**A search among crystals of two elements for a given Drude plasma energy**

The question is which of 9 crystals of two elements has a Drude plasma energy of 5.087 eV, within 0.100 eV. The Drude plasma energy is calculated with LDA in SIESTA 5.4.2, one candidate at a time. The following table gives, for each candidate, the Fermi velocity obtained in earlier calculations.

```
candidate  structure  mean Fermi velocity (×10⁵ m/s)
PdTe2      CdI2 type                            6.93
ScAg       CsCl type                            4.45
IrW           P4/mmm                            8.20
AlRu       CsCl type                            5.71
PtIr            R-3m                            5.07
ZrF2          I4/mmm                            2.94
MgAg       CsCl type                           13.02
Pt2Si         I4/mmm                           10.97
TiAl          P4/mmm                            3.71
```

For crystals of two elements, earlier results show that a higher Fermi velocity mostly goes with a higher Drude plasma energy, and this guides the choice. First, IrW is calculated, giving 7.540 eV. Since the result is too high, ZrF2 is taken next, with its lower Fermi velocity of 2.94 ×10⁵ m/s. It gives 3.754 eV. Drawn through the last two results, a straight line meets the target at a Fermi velocity of about 4.79 ×10⁵ m/s. Nearest among those left is PtIr, at 5.07 ×10⁵ m/s. It yields 8.763 eV. A straight line through the last two results puts the target at a Fermi velocity of about 3.51 ×10⁵ m/s. Of the crystals left, TiAl comes nearest, at 3.71 ×10⁵ m/s, and gives 5.037 eV. This crystal is therefore the one sought, found after four runs.